# Finding the strain along [1-100] under uniaxial stress that gives BN (P6_3/mmc) a chosen band gap

For BN (P6_3/mmc), we look for the strain along [1-100] under uniaxial stress at which the band gap comes to 3.31 eV, within 0.01 eV. Each run is a calculation with PBEsol in FLEUR MaX-R8.1. These calculations start from structures that had been relaxed with rev-vdW-DF2, not with the method used for the values themselves. Calculations are available only at the following settings: -1.5, 0, +1.5 and +3 %.

We start at 0 % and obtain 3.43 eV.

The result is too high, but one run says nothing about the direction. A second run at +3 % gives 3.31 eV. This is within the tolerance of the target, so the search ends here.